Choosing the biaxial strain in the (0001) plane that gives B2PN (R3m) a target mean nearest-neighbour distance

The aim is to find the biaxial strain in the (0001) plane at which the mean nearest-neighbour distance of B2PN (R3m) reaches 1.678 Å within 0.001 Å. Each run uses PBEsol in GPAW. Only the settings -2.4, -1.6, -0.8 and 0 % are available for calculation.

Run 1 is at 0 % and gives 1.684 Å.
The last result was too high. The relevant physical fact is that stretching a crystal usually moves its atoms apart. Accordingly, −0.8 % was chosen next. This run gave 1.678 Å.
This result matches the target of 1.678 Å within the tolerance. The search ends here, after two runs.